# Tuning the strain normal to the plane of SiO2 (rutile) by biaxial strain in the (100) plane

Which biaxial strain in the (100) plane gives SiO2 (rutile) a strain normal to the plane of −0.41 %, within 0.09 %? Runs with r2SCAN in the unnamed code are used to find it. Runs are available only at -1, -0.5, +0.5 and +1 %.

The search starts at +1 %. The result is −0.85 %. So far the result is too low. Because a crystal that is stretched in a plane usually gets thinner across it, the search moved to +0.5 %. That run gave −0.43 %. This is within the tolerance of the target, so the search stops.